Which of 8 crystals of space group I-42d that contain arsenic reaches an elastic constant C33 of 67.0 GPa, within 1.0 GPa, is settled by calculation. With SevenNet-0 in SevenNet, the candidates are treated one at a time.

For each candidate, the volume per atom is already known from previous calculations, and the table below gathers them.

| candidate | volume per atom (Å³) |
|---|---|
| CdSiAs2 | 25.026 |
| MgGeAs2 | 25.529 |
| GaBAs2 | 18.143 |
| GaAlAs2 | 23.652 |
| MgSiAs2 | 24.135 |
| ZnGeAs2 | 23.545 |
| CdGeAs2 | 26.414 |
| GaInAs2 | 26.593 |

The choice is guided by what earlier results show for crystals of space group I-42d that contain arsenic: a larger volume per atom usually comes with a lower elastic constant C33.

First we calculate GaBAs2, which gives 107.1 GPa. This is too high, so the next candidate should have a larger volume per atom: MgSiAs2, with a volume per atom of 24.135 Å³. It gives 73.7 GPa. A straight line through the last two points meets the target at a volume per atom of about 25.337 Å³. The nearest candidate left, MgGeAs2 with 25.529 Å³, gives 56.8 GPa. The two latest results, taken on a straight line, point to a volume per atom of roughly 24.688 Å³. We choose CdSiAs2, whose volume per atom of 25.026 Å³ is the nearest remaining, and obtain 66.9 GPa. This crystal satisfies the search, which ends here after four runs.